We look for the biaxial strain in the (001) plane at which HfZnCu2S4 (I-42m) has a band gap of 2.507 eV, within 0.005 eV, using HSE12s+SOC in the unnamed code. Structure relaxation had been done separately, with r2SCAN. We can run the calculations at -0.8, 0, +0.8 and +1.6 %, and at no other settings.

The search begins with a run at −0.8 %, which gives 2.546 eV.

Since the first run already used a setting at the edge of the range and gave too high a value, only one direction is left. The run with +0.8 % gives 2.510 eV.

The run at +0.8 % gives 2.510 eV, which meets the target of 2.507 eV. This took two runs.